Matching a target minimum optical phonon frequency within crystals of space group Pm

One at a time, candidates from 12 crystals of space group Pm are calculated with PET-OMat-S in UPET, until one shows a minimum optical phonon frequency of 62 cm⁻¹ within 2 cm⁻¹.

Earlier calculations provide the bulk modulus for all candidates, shown in the table.

<table>
<tr><th>candidate</th><th>bulk modulus (GPa)</th></tr>
<tr><td>Mn3PtIrMo3</td><td>239.2</td></tr>
<tr><td>TiPdPt2Si4</td><td>146.9</td></tr>
<tr><td>Pt2Ir2SiGe3</td><td>165.6</td></tr>
<tr><td>Ti3CoNi4Si4</td><td>172.3</td></tr>
<tr><td>Si3Ge8C</td><td>72.3</td></tr>
<tr><td>NiPt3Si4</td><td>170.1</td></tr>
<tr><td>Mg2BeCd2HgSe6</td><td>47.0</td></tr>
<tr><td>CoPt2IrSi4</td><td>190.3</td></tr>
<tr><td>Ge3PbTe2SeS</td><td>31.3</td></tr>
<tr><td>MgZnCd2S4</td><td>55.9</td></tr>
<tr><td>PtIrSi2</td><td>196.8</td></tr>
<tr><td>IrRu7Si6Ge2</td><td>207.6</td></tr>
</table>

In earlier results for crystals of space group Pm, bulk modulus and minimum optical phonon frequency have mostly risen together, a higher bulk modulus going with a higher minimum optical phonon frequency. This helps decide which candidate to try.

The calculation for MgZnCd2S4, the first candidate, gives 45 cm⁻¹.

Too low, so Si3Ge8C is tried next, with a higher bulk modulus of 72.3 GPa. Its result is 53 cm⁻¹.

The value falls short of the target. Next is TiPdPt2Si4, which has a higher bulk modulus (146.9 GPa), and it gives 75 cm⁻¹.

The search ended without a match. Judging by the results so far and the rule that guided the search, the wanted crystal should have a bulk modulus between 72.3 GPa and 146.9 GPa, but none of the untried candidates falls in that range. The closest result was that of Si3Ge8C, at 53 cm⁻¹.